### Screening crystals of space group Pmmm that contain platinum for a target net spin moment per atom

Among 13 crystals of space group Pmmm that contain platinum, I looked for one with a net spin moment per atom of 1.072 μB within 0.030 μB, calculating the net spin moment per atom with PBE in SIESTA for one candidate at a time. The following table gives the previously calculated density of states near the Fermi level for each candidate.

```
candidate,DOS within 0.2 eV of the Fermi level (states/eV per atom)
Mn2PdPt,0.361
MnNiPtRu,1.199
CoNiCuPt,1.320
Co2Ni4PdPt,1.508
Fe2Ni5Pt,0.755
CoNiPt2,1.156
Mn2Ni4PdPt,0.864
FeNiPdPt,0.797
NiPtRhRu,1.701
Co2NiPt,1.146
Fe2Ni4PdPt,0.749
NiPdPt2,1.541
CoNiPdPt,1.486
```

The choice of candidates was guided by earlier results for crystals of space group Pmmm that contain platinum, in which a higher density of states near the Fermi level was mostly accompanied by a smaller net spin moment per atom. The search opened with NiPtRhRu, which yielded 0.295 μB. Since the result is below the target, the next candidate was Co2NiPt, with a lower density of states near the Fermi level of 1.146 states/eV per atom. This gave 1.181 μB. A straight line through the last two results puts the target at a density of states near the Fermi level of about 1.214 states/eV per atom. Of the remaining candidates, MnNiPtRu comes closest, at 1.199 states/eV per atom, and it gave 0.709 μB. The result lies below the target, which calls for a lower density of states near the Fermi level. I took CoNiPt2, at 1.156 states/eV per atom, and its calculation gave 0.842 μB. The search did not yield a crystal with the target value of 1.072 μB. From the trend in my results and the rule I followed, the density of states near the Fermi level of such a crystal should lie between 1.146 states/eV per atom and 1.156 states/eV per atom, but no candidate that I have not yet computed falls there. The closest was Co2NiPt, with 1.181 μB.